# Shear strain between [001] and [110] and the phonon-limited hole mobility at 300 K of ZnTe (zinc blende)

We search for the shear strain between [001] and [110] that brings the phonon-limited hole mobility at 300 K of ZnTe (zinc blende) to 243.8 cm²/(V s) within 5.0 cm²/(V s), using r2SCAN in VASP. For the mobility, the bands were fitted to HSE06 in VASP, and the electron–phonon couplings come from a GGA in Quantum ESPRESSO. We can run calculations only at 0, +1.5, +3 and +4.5 %.

The search begins at 0 %, which gives 143.8 cm²/(V s). The first run takes the outermost setting and undershoots the target. With settings available on one side only, +1.5 % comes next and produces 174.9 cm²/(V s). A straight line through the last two runs reaches the target at about +4.8 %. The nearest available setting is +4.5 %, which gives 244.0 cm²/(V s). That result meets the tolerance, and the search ends after three runs.